The question was at which biaxial strain in the (010) plane the minimum direct gap of NbPb2BiO6 (Amm2) came to 2.012 eV, within 0.002 eV. This was answered by optB86b-vdW calculations in VASP 6.6.1. Structures used here came from an earlier relaxation with r2SCAN. Only the settings -3, -2, -1 and 0 % were available for runs.

A first calculation at -1 % gave 1.977 eV. Too low. With only one point the direction was not known, so a second run followed at -3 %, giving 2.011 eV. This result was close enough to the target of 2.012 eV, within the tolerance, and the search was finished.